Matching a wanted ionisation energy within a set of films with (11-20) faces

Which of 11 films with (11-20) faces has an ionisation energy of 5.33 eV, within 0.03 eV? The ionisation energy is calculated for one candidate at a time with LAK in VASP. Prior to these calculations, all structures were relaxed using PBEsol. Earlier calculations provide the band gap for every candidate, as given in the following table.

```
candidate          crystal structure             film  band gap (eV)
MgTiBi2O6(11-20)                 R-3           11.3 Å          2.398
InAgO2(11-20)                   R-3m            6.6 Å          0.941
LiInTe2(11-20)                  P3m1            9.0 Å          1.657
LiAg2BrCl2(11-20)               P3m1            7.7 Å          2.821
ScTlSe2(11-20)                  R-3m            3.9 Å          2.433
Si3Sn(11-20)                    P3m1  6.0 Å, H-capped          2.578
AlIn4P5(11-20)                   R3m            8.2 Å          1.889
AlN(11-20)                  wurtzite            9.3 Å          3.553
CdHgTeS(11-20)                  P3m1            8.7 Å          1.440
Al3Sb2As(11-20)                 P3m1           10.6 Å          0.972
MgO(11-20)                  P6_3/mmc            7.0 Å          3.534
```

Previous calculations on films with (11-20) faces show that a higher ionisation energy is mostly found together with a larger band gap. The next candidate is chosen with this in mind.

For the first candidate, ScTlSe2(11-20), the ionisation energy comes out as 5.82 eV. The value lies above the target. Moving to a smaller band gap, the next choice is CdHgTeS(11-20) (band gap: 1.440 eV), with the result 5.68 eV. The result is too high, so a crystal with a smaller band gap is taken next: InAgO2(11-20), with a band gap of 0.941 eV. It gives 5.35 eV. Since the value is sufficiently close to the target of 5.33 eV, this is the crystal that was being looked for. The search required three runs.